Which pressure gives HgTe (zinc blende) the density we want?

In this exercise, we look for the pressure at which HgTe (zinc blende) has a density of 7.84 g/cm³, to within 0.04 g/cm³. The calculations use PBE in GPAW 26.7.0. Keep in mind that runs exist for 0, 1, 2, 3 and 4 GPa only.

The first run, at 0 GPa, gives 7.43 g/cm³. The current value is too low. We know that pressure raises the density. That points to 1 GPa as the next setting, and it gives 7.63 g/cm³. From a straight line through the last two points, the target should lie near 2.0 GPa. The closest setting we can use is 2 GPa, and there the result is 7.82 g/cm³. That meets the target of 7.84 g/cm³ within the tolerance, and the search ends.

For reference, the following table collects every run from this section in the order they were done.

```
pressure (GPa)  density (g/cm³)
0                          7.43
1                          7.63
2                          7.82
```